**Which biaxial strain in the (001) plane gives La2P (I4/mmm) the wanted volume per atom**

For La2P (I4/mmm), we vary the biaxial strain in the (001) plane and calculate the volume per atom with SevenNet-0 in SevenNet 0.13.0 until it meets 26.9 Å³, within 0.1 Å³. Only the settings -2.25, -1.5, -0.75 and 0 % are available for runs.

The search begins at 0 %, with a result of 27.6 Å³. The current result is too high, and stretching a crystal usually gives it more volume. The next run therefore uses -0.75 % and yields 27.4 Å³. The last two runs, joined by a straight line, point to roughly -2.62 %. At -2.25 %, the nearest available setting, the result is 26.9 Å³. That is within the tolerance, which ends the search after three runs.